Screening crystals that contain tin by band gap

Calculations in VASP 6.6.1 with RPBE give the band gap of one candidate at a time. The search covers 9 crystals that contain tin. The target is 0.641 eV, within 0.090 eV. Before these calculations, the crystal structures had been relaxed with another method, PBEsol. The mean atomic mass of each candidate is already known:

| candidate | structure | mean atomic mass (u) |
|---|---|---|
| Ca2SnO4 | P2_1/c | 38 |
| TiSiGeSnO8 | Imm2 | 33 |
| Sn2Sb2O7 | Fd-3m | 54 |
| WSnO5 | Pm | 55 |
| Zr3GaMo3Sn | R3 | 94 |
| BaSn2P2 | I4/mmm | 87 |
| CaHfAg2Sn4 | P4/mmm | 114 |
| SiGe2SnO8 | P-1 | 35 |
| AuSn4 | Ccce | 134 |

Earlier results for crystals that contain tin show a trend. Those with a higher mean atomic mass mostly have a smaller band gap. This guides the choice.

Candidate one is Sn2Sb2O7. Its calculated band gap is 2.135 eV. Above target, so the search turns to a higher mean atomic mass. Zr3GaMo3Sn has 94 u and gives 0.000 eV. Linear estimate: mean atomic mass near 82 u. Of the remaining crystals, BaSn2P2 is closest (87 u). The calculation gives 0.000 eV. The value is below the target. Next is WSnO5, with a lower mean atomic mass of 55 u. It gives 0.619 eV. That is close enough to 0.641 eV. The search ends after four runs.